**Looking among crystals of space group Imm2 for one with the wanted longitudinal speed of sound**

Which of these 10 crystals of space group Imm2 has a longitudinal speed of sound of 5.73 km/s, within 0.10 km/s? To find out, I calculate the longitudinal speed of sound for one candidate at a time with MACE-MPA-0 in MACE. For reference, these are the mean nearest-neighbour distances of the candidates, known from earlier calculations:

| candidate | mean nearest-neighbour distance (Å) |
|---|---|
| Zn4CdO5 | 2.02 |
| Ge2SeS3 | 2.45 |
| Ti2Mo2CN3 | 2.14 |
| Fe3NiB4 | 1.95 |
| TiTaN2 | 2.17 |
| VMoP2 | 2.39 |
| Al3Ga2Sb4As | 2.63 |
| Mg3Te2Se | 2.67 |
| CaRu2PbO6 | 2.10 |
| Si4Ge3Sn3 | 2.49 |

For crystals of space group Imm2, earlier results suggest that the mean nearest-neighbour distance and the longitudinal speed of sound mostly move in opposite directions: a larger mean nearest-neighbour distance tends to mean a lower longitudinal speed of sound. I chose the candidates with this in mind.

1. The first candidate was Mg3Te2Se, with a longitudinal speed of sound of 4.08 km/s.
2. Too low, so the search moved to a smaller mean nearest-neighbour distance. The next candidate, VMoP2 with 2.39 Å, gave 7.68 km/s.
3. Drawing a straight line through the last two results, the target should lie near a mean nearest-neighbour distance of 2.54 Å. The closest remaining candidate is Si4Ge3Sn3 (2.49 Å), which gave 4.56 km/s.
4. A straight line through the last two results puts the target at a mean nearest-neighbour distance of about 2.45 Å. Of the candidates left, Ge2SeS3 comes nearest, at 2.45 Å, and it gave 4.72 km/s.

To answer your question: we did not find a match. The rule guiding the search, together with what we have computed, puts the mean nearest-neighbour distance of the wanted crystal somewhere from 2.39 Å to 2.45 Å. None of the candidates we have not yet tried lies in that window. The nearest result was that of Ge2SeS3, with 4.72 km/s.